For ZrTiO4 (I-4m2), we look for the strain along [001] under uniaxial stress that brings the volume per atom to 13.140 Å³, to within 0.010 Å³, using CHGNet 0.3.0 calculations in the chgnet package. The available settings are limited to -3, -1.5, 0, +1.5 and +3 %.

At 0 %, the first result is 13.285 Å³.

So far the result is too high, and stretching a crystal usually gives it more volume. That points to −3 %, and the run there gives 13.141 Å³.

Close enough to 13.140 Å³, so no further runs are needed.